Finding the biaxial strain in its plane that gives NbWSe2S2 (single layer) a chosen density of states near the Fermi level

This section asks what biaxial strain in its plane brings the density of states near the Fermi level of NbWSe2S2 (single layer) to 0.72 states/eV per atom. A tolerance of 0.01 states/eV per atom applies, and the calculations use GFN1-xTB in tblite. Calculations are available only at -1.6, -0.8, 0, +0.8 and +1.6 %.

A first run at 0 % gives 0.75 states/eV per atom.

Since the value is too high and one run gives no trend, a further run follows at +1.6 %. It gives 0.82 states/eV per atom.

Drawing a straight line through the two latest points places the target near -0.69 %. The run is made at -0.8 %, the nearest available setting, and gives 0.73 states/eV per atom.

With this value the target is reached within the tolerance. The search is complete.